**The change in volume per atom of selenium-doped crystals that contain sulfur and a search for a target value**

Here the question is which of 13 selenium-doped crystals that contain sulfur has a change in volume per atom of 0.66 %, within 0.03 %. To answer it, I calculate the change in volume per atom with PBE+D3(BJ) in the unnamed code, one crystal at a time.

From earlier calculations I already know the distance to the site's neighbours of each candidate:

| candidate | crystal structure | defect | mean distance to neighbours (Å) |
|---|---|---|---|
| TiPdMoS6 | Cm | Se-doped, cell of 45 atoms | 2.61 |
| Mo4Te3S5 | P3m1 | Se-doped, cell of 48 atoms | 2.55 |
| TaS3 | P2_1/m | Se-doped, cell of 48 atoms | 2.66 |
| W3MoS8 | Pmm2 | Se-doped, cell of 24 atoms | 2.52 |
| WMo3S8 | Pmm2 | Se-doped, cell of 24 atoms | 2.53 |
| TiReMo2S8 | Pmm2 | Se-doped, cell of 24 atoms | 2.53 |
| Zr3Te5S | P3m1 | Se-doped, cell of 36 atoms | 2.68 |
| WS2 | R3m | Se-doped, cell of 36 atoms | 2.53 |
| Nb2WMoS8 | Pmm2 | Se-doped, cell of 24 atoms | 2.56 |
| NbWTeS3 | P3m1 | Se-doped, cell of 24 atoms | 2.55 |
| BiSb3Te4S2 | R3m | Se-doped, cell of 30 atoms | 2.90 |
| HfNbSnS6 | P3m1 | Se-doped, cell of 36 atoms | 2.64 |
| ReSnS4 | P-6m2 | Se-doped, cell of 24 atoms | 2.58 |

Among selenium-doped crystals that contain sulfur, a larger distance to the site's neighbours mostly goes with a smaller change in volume per atom, as earlier results show. This tells me which candidate to try.

1. First I calculate Se-doped NbWTeS3, which gives 2.11 %.
2. The result lies above the target. Next I take Se-doped BiSb3Te4S2, with a larger distance to the site's neighbours of 2.90 Å, and obtain 0.68 %.

So this is the crystal the search was after, and I stop here.